I look among 12 crystals that contain aluminium for one with a volume per atom of 14.3 Å³, to within 0.6 Å³. Each candidate is calculated in turn with SCAN in VASP.

Known mean atomic mass of each candidate:

| candidate | structure | mean atomic mass (u) |
|---|---|---|
| Al2Ru3Mo3 | R32 | 80.6 |
| Al4C3 | R-3m | 20.6 |
| CaZrAl2O6 | R32 | 28.1 |
| AlNi | CsCl type | 42.8 |
| AlInAsP | P3m1 | 61.9 |
| AlP | WC type | 29.0 |
| AlCuO2 | R-3m | 30.6 |
| Al2Co | antifluorite | 37.6 |
| NbAl5Ni4 | P4/mmm | 46.3 |
| AlGaPN | Pmm2 | 35.4 |
| Al3Ga2InP6 | Cm | 43.4 |
| AlInSbAs | R3m | 84.6 |

For crystals that contain aluminium, earlier results suggest that the volume per atom is mostly larger where the mean atomic mass is higher. I pick candidates on that basis.

1. For NbAl5Ni4, the first candidate, the volume per atom is 12.6 Å³.
2. The result is too low. Next is Al2Ru3Mo3, with a mean atomic mass of 80.6 u, which is higher. It gives 14.3 Å³.

The search ends with Al2Ru3Mo3 at 14.3 Å³, in two runs.